Searching crystals that contain silver for a wanted mean nearest-neighbour distance

The goal is a mean nearest-neighbour distance of 2.67 Å, within 0.04 Å. There are 11 crystals that contain silver to choose from, and each is calculated with PBEsol in VASP only when needed.

Below, the known mean atomic mass of each candidate is listed:

| candidate | structure | mean atomic mass (u) |
|---|---|---|
| GaCu2AgSe4 | I-42m | 77.6 |
| Zn2AlAg2As | P4mm | 74.7 |
| Li2AgAuO2 | Fmmm | 58.5 |
| AlCuAg2 | P2/m | 76.6 |
| Ag8SO3 | P-42m | 78.6 |
| InCuAg | P3m1 | 95.4 |
| YAg2Sn | Heusler | 105.8 |
| Cd2AgBiO4 | Pmc2_1 | 75.7 |
| LaAgSO | P4/nmm | 73.7 |
| LuYAgOs | F-43m | 140.5 |
| AgAuBrCl | P3m1 | 105.0 |

The choice is guided by earlier results for crystals that contain silver, where a larger mean nearest-neighbour distance is mostly found together with a higher mean atomic mass. We start with Cd2AgBiO4. Its mean nearest-neighbour distance comes out as 2.16 Å. The result is too low, so the search moves to a higher mean atomic mass. For YAg2Sn, with 105.8 u, the value is 2.99 Å. The last two results, joined by a straight line, point to a mean atomic mass of about 94.2 u. Of those left, InCuAg with 95.4 u is nearest. It yields 2.69 Å. The search among the candidates therefore ends with this crystal, whose result lies within the tolerance.